# Searching crystals that contain niobium for a wanted maximum zone-centre phonon frequency without LO shift

We have 9 crystals that contain niobium. We want one with a maximum zone-centre phonon frequency without LO shift of 690.28 cm⁻¹, give or take 10.00 cm⁻¹. Each candidate is calculated separately with PBE in GPAW.

First, the known values. Earlier calculations give each candidate's volume per atom, as listed here.

```
candidate          volume per atom (Å³)
NbAg7 (Im-3m)                    17.983
NbSiC2 (R3m)                     12.392
NbMo2 (CdI2 type)                16.419
TaNb3P4 (Pmm2)                   15.980
TaNbSe8 (P422)                   23.200
NbSi2 (I4/mmm)                   14.832
NbW (Cmme)                       16.960
NbMnAlCo (F-43m)                 13.153
NbC (zinc blende)                14.080
```

For crystals that contain niobium, a larger volume per atom mostly goes with a lower maximum zone-centre phonon frequency without LO shift. That is what earlier results show. So it guides which candidate we pick.

We start with NbC. The result is 579.00 cm⁻¹.

The value is below the target. Next comes a crystal with a smaller volume per atom: NbSiC2, at 12.392 Å³. Its result is 685.14 cm⁻¹.

This is close enough to 690.28 cm⁻¹. So this crystal is the one we wanted.